# Finding a crystal with a given elastic constant C33 among crystals of space group R3 that contain oxygen

The task: find one of 13 crystals of space group R3 that contain oxygen whose elastic constant C33 is 100.51 GPa, within 7.00 GPa. We calculate candidates one by one with SevenNet-0 in SevenNet 0.13.0.

The table below shows the volume per atom for each candidate, taken from earlier calculations.

\begin{tabular}{lr}
\hline
candidate & volume per atom (Å³) \\
\hline
Cd2GeSnO6 & 12.71 \\
AlGa2InO6 & 10.41 \\
Mg2SiSnO6 & 10.37 \\
FeSnBi2O6 & 13.98 \\
AlIn3O6 & 12.01 \\
Sc2SnPbO6 & 13.49 \\
Al2RuBiO6 & 10.53 \\
LuSc3Al2Ga2O12 & 10.68 \\
ZrTiZn2O6 & 11.83 \\
Sc2FeBiO6 & 12.67 \\
YScAl2O6 & 10.31 \\
Ti2GaCuO6 & 10.57 \\
MgZnSi2O6 & 9.19 \\
\hline
\end{tabular}

Earlier results for crystals of space group R3 that contain oxygen show that those with a larger volume per atom mostly have a lower elastic constant C33. We use this to guide the choice. The search begins with MgZnSi2O6, at an elastic constant C33 of 282.77 GPa. Too high. FeSnBi2O6 has a larger volume per atom, 13.98 Å³. Its result is 96.84 GPa. This is within the tolerance of the target, and the search stops after two runs.